Search over pressure for a set volume per atom of W4Si7Ge (Amm2)

Search for the pressure that brings the volume per atom of W4Si7Ge (Amm2) to 13.601 Å³, within 0.020 Å³, using MACE-MPA-0 calculations in MACE 0.3.16. We are restricted to 0, 2, 4 and 8 GPa. Any other setting cannot be run.

Began at 8 GPa and got 13.360 Å³. The result is too low, and pressure lowers the volume per atom. Moved to 2 GPa accordingly, which gives 13.614 Å³.

Inside the tolerance, so search finished. Total: two runs. The runs, interpolated, would give exactly 13.601 Å³ at about 2.31 GPa.